Among 11 crystals that contain magnesium, we looked for one with a minimum direct gap of 3.52 eV, within 0.10 eV. The minimum direct gap was calculated with HSE06@PBE in GPAW, candidate by candidate. Before these calculations, the structures were relaxed with PBEsol. The table below lists the known mean atomic mass of each candidate.

| candidate | structure | mean atomic mass (u) |
|---|---|---|
| MgCd3O4 | Pm | 53.19 |
| MgAl2O4 | Cmcm | 20.32 |
| Mg2HgSeS2 | Imm2 | 65.38 |
| MgZnPb3Te5 | Cm | 134.93 |
| SrMgSO | R3m | 40.00 |
| Mg2GeSnO6 | Cm | 33.59 |
| MgZn2Te3 | P-4m2 | 89.64 |
| CaMgGe | half-Heusler | 45.67 |
| Mg6WSeO12 | R-3 | 30.03 |
| Mg5Cd3Se8 | P222 | 68.16 |
| Mg5Cd3S8 | P-4 | 44.70 |

Earlier results for crystals that contain magnesium showed a pattern. Those with a higher mean atomic mass mostly had a smaller minimum direct gap. This guided the choice.

The search began with Mg6WSeO12, which gave 4.79 eV. This was too high. We picked MgCd3O4, with a higher mean atomic mass of 53.19 u. The result was 1.62 eV. From the last two results, a straight line pointed to a mean atomic mass near 39.31 u. We took SrMgSO, whose mean atomic mass was 40.00 u. It gave 3.42 eV. That was within the tolerance, so this crystal was the one sought. No more crystals were tried.